Notes on strain along [0001] under uniaxial stress and the target volume per atom of CaAl2Ge2 (P-3m1)

The volume per atom of CaAl2Ge2 (P-3m1) should come to 22.08 Å³ (tolerance 0.02 Å³). The strain along [0001] under uniaxial stress is varied, and each setting is calculated with PBE in VASP. We can set up runs at -0.8, 0, +0.8 and +1.6 % and at no other setting.

The first setting tried is 0 %, which gives 21.93 Å³.

Current value too low. As stretching a crystal usually gives it more volume, +0.8 % is the setting to try now. It gives 22.04 Å³.

Continuing past the last setting, +1.6 % is tried and yields 22.16 Å³.

Result: no setting found. The target, 22.08 Å³, lies between what +0.8 % and +1.6 % give. These two are neighbours and both fall outside the tolerance. Of the two, +0.8 % is closer, at 22.04 Å³. A linear estimate places the target near +1.07 %.